This search looks for the biaxial strain in the (001) plane at which the Fermi velocity of ZrCd2 (I4/mmm) equals 5.357 ×10⁵ m/s, with a tolerance of 0.050 ×10⁵ m/s. The calculations are done with PBEsol in GPAW. The accessible settings are limited to -3, -1.5, 0, +1.5 and +3 %.

The first run, at −3 %, gives 5.686 ×10⁵ m/s.

A value too high at the extreme setting leaves settings on one side only. Of these, −1.5 % comes next. Its result is 5.601 ×10⁵ m/s.

By a linear estimate from the two most recent runs, the target lies at about +2.8 %. At +3 %, the nearest available setting, the result is 4.899 ×10⁵ m/s.

The last two runs, joined by a straight line, meet the target near +0.1 %. Of the available settings, 0 % is closest. It gives 5.456 ×10⁵ m/s.

The target is bracketed by the runs at 0 % and +3 %. The run at +1.5 %, which lies between them, gives 5.207 ×10⁵ m/s.

No available setting reaches the target of 5.357 ×10⁵ m/s within the tolerance. It lies between the results for the neighbouring settings 0 % and +1.5 %. The closer of these is 0 %, which gives 5.456 ×10⁵ m/s. By linear interpolation, the target would be reached at about +0.6 %.